Find the biaxial strain in the (0001) plane that brings the basal-plane lattice thermal conductivity at 300 K of Al2O3 (R-3c) to 37.80 W/(m K) within 0.90 W/(m K). Calculations use PET-OMat-S+D3(BJ) in UPET 0.3.1. Calculations can only be run at the following settings: -2, -1, 0, +1 and +2 %.

The first run, at 0 %, gives 32.54 W/(m K). This is too low, and one run does not show which way to go, so a second run is made at +1 %. It gives 28.25 W/(m K).

Linearly, the target would lie at about -1.2 %. The closest setting available is -1 %. It gives 37.49 W/(m K). That is close enough to the target, so we stop here.

The runs described above are collected in the following table, in the order they were performed.

| strain (%) | basal-plane lattice thermal conductivity at 300 K (W/(m K)) |
|---|---|
| 0 | 32.54 |
| 1 | 28.25 |
| -1 | 37.49 |